# Searching crystals of space group P3m1 that contain nitrogen for a wanted minimum direct gap

Here we ask which of 8 crystals of space group P3m1 that contain nitrogen comes within 0.10 eV of a minimum direct gap of 2.51 eV. Calculations with optB88-vdW in CP2K are run for one candidate after another. The atomic positions and cell shapes were relaxed in advance, using PBEsol. We already know the mean atomic mass of all candidates, as the following table shows.

\begin{tabular}{lr}
\hline
candidate & mean atomic mass (u) \\
\hline
Y3Al2GaN6 & 39.5 \\
GaAlN2 & 31.2 \\
Al2GaIn3N6 & 46.0 \\
ScGaN2 & 35.7 \\
Al2GaBN4 & 23.8 \\
Sc3AlIn2N6 & 39.6 \\
GaInN2 & 53.1 \\
Sc3Al2GaN6 & 28.5 \\
\hline
\end{tabular}

For crystals of space group P3m1 that contain nitrogen, earlier results point to an opposite trend: a higher mean atomic mass mostly means a smaller minimum direct gap. That trend guides our choice.

1. The first candidate is Al2GaBN4, and its minimum direct gap comes out at 3.51 eV.
2. We are too high, which points to a crystal with a higher mean atomic mass. With 28.5 u, Sc3Al2GaN6 fits, and it gives 2.56 eV.

This is the crystal that meets the target, found after two runs.